**How the strain along [001] under uniaxial stress was adjusted to set the band gap of Y2ScIn3N6 (C2)**

Our goal was a band gap of 1.18 eV, within 0.01 eV, for Y2ScIn3N6 (C2). The question was which strain along [001] under uniaxial stress gave this, and we found out by calculation with PBEsol in CP2K 2026.2. All structures had been relaxed with r2SCAN before we ran the calculations described here. We could only run calculations at 0, +0.8, +1.6 and +2.4 %, so we limited the search to these settings.

Our first run was at 0 %. It gave 1.25 eV.

We had started at one end of the range, and the result there was already too high. Because no setting lay further out on that side, the search could only continue in the other direction. The next run used +1.6 % and returned 1.19 eV. This was close enough. The setting +1.6 % gave 1.19 eV, and the search was finished after two runs.